To find the biaxial strain in the (0001) plane at which Na3TaNb2O9 (P-3m1) has a volume per atom of 12.931 Å³, within 0.020 Å³, a series of SevenNet-l3i5 calculations was run in SevenNet. Runs can be performed at 0, +1, +2 and +3 %, and at no settings in between.

We start at 0 %, where the calculation yields 12.804 Å³.
At this point the result is too low. It is known that stretching a crystal usually gives it more volume. This points the search toward +2 %, where the value is 13.054 Å³.
According to a straight line through the previous two runs, the target lies at about +1.0 %. At +1 %, the setting closest to this, the calculation gives 12.928 Å³.
With 12.928 Å³ at +1 %, the target of 12.931 Å³ is met. The search took three runs.